At which strain along [111] under uniaxial stress does the minimum direct gap of BAs (zinc blende) reach 2.700 eV, within 0.040 eV? This was determined by PBE+D3(BJ) calculations in VASP 6.6.1. Only the following settings can be computed: 0, +1.5, +3 and +4.5 %.

The first run, at 0 %, gives 3.281 eV. The value from the first run, taken at an end of the range, was too high. Since the search cannot go further in that direction, it proceeds to +1.5 %, where the value is 3.021 eV.

From a linear estimate based on the last two runs, about +3.4 % is expected to give the target. The calculation is therefore run at +3 % and returns 2.714 eV. This result is close enough to the target, within the stated tolerance, and the search ends at this point.